Screening films with (10-10) faces for a target maximum atomic spin moment

This search goes through 9 films with (10-10) faces one at a time, calculating the maximum atomic spin moment with PBEsol in SIESTA, until one reaches 3.545 μB within 0.100 μB. The crystal structures had been relaxed beforehand with PBE.

From earlier work, the density of states near the Fermi level of each candidate is as follows.

```
candidate       crystal structure                   film  DOS within 0.2 eV of the Fermi level (states/eV per atom)
CoRu(10-10)                 P-3m1                  4.6 Å                                                       1.41
Zr2VN3(10-10)                   –  8 Å, V at the surface                                                       0.61
Co2Pd(10-10)             P6_3/mmc                 14.5 Å                                                       1.31
NiAu(10-10)                  R-3m                  6.5 Å                                                       1.60
MnCdTe2(10-10)              P-3m1                  3.7 Å                                                       0.38
CoRh(10-10)                  R-3m                  6.1 Å                                                       1.64
Co2Rh(10-10)            CdI2 type                  4.5 Å                                                       1.42
CrSb(10-10)             NiAs type                  3.5 Å                                                       1.09
NbMnAs2(10-10)              P-3m1                  6.2 Å                                                       0.56
```

Among films with (10-10) faces, a higher density of states near the Fermi level has mostly gone with a smaller maximum atomic spin moment in earlier results. The search uses this as a guide. We begin with Co2Rh(10-10). Its maximum atomic spin moment is calculated as 1.998 μB. That is too low, so a crystal with a lower density of states near the Fermi level is next: Zr2VN3(10-10), whose density of states near the Fermi level is 0.61 states/eV per atom. It gives 1.009 μB. Zr2VN3(10-10) went the wrong way, contrary to the rule of thumb. Clearly density of states near the Fermi level does not settle the matter on its own, and we carry on. As the result is below the target, the next candidate should have a lower density of states near the Fermi level. MnCdTe2(10-10), at 0.38 states/eV per atom, comes out at 4.316 μB. On a straight line through the last two results, the target would lie at a density of states near the Fermi level of roughly 0.43 states/eV per atom. Among the remaining candidates NbMnAs2(10-10) comes closest, with 0.56 states/eV per atom. It gives 3.544 μB. This crystal meets the target of 3.545 μB, so no further candidates need checking.